## A search among crystals of space group P31m for a given density

This page tracks a search through 11 crystals of space group P31m for a density of 3.983 g/cm³ within 0.080 g/cm³, with each candidate calculated separately in tblite 0.8.0 at the GFN1-xTB level. For guidance, the table below gives the known mean atomic mass of each candidate.

| candidate | mean atomic mass (u) |
|---|---|
| Cu6BrCl5 | 53 |
| B6P5N | 19 |
| Si2GeSn | 62 |
| Si3Ge2PbC6 | 42 |
| Al6SbAs3P2 | 48 |
| Ge18SnC5 | 62 |
| Si5SnC6 | 28 |
| Al6As3P2N | 39 |
| SiGe8Sn3 | 80 |
| Si5PbC6 | 35 |
| SiGe6Sn5 | 88 |

Among crystals of space group P31m, a higher mean atomic mass has mostly gone together with a higher density in earlier results. We use this to choose the next candidate.

Starting with Ge18SnC5, the density is 5.340 g/cm³.

The target lies below this value. The next crystal should have a lower mean atomic mass, and Si5SnC6, at 28 u, is chosen. Its result is 3.960 g/cm³.

This crystal therefore fulfils the search, which ends after two runs.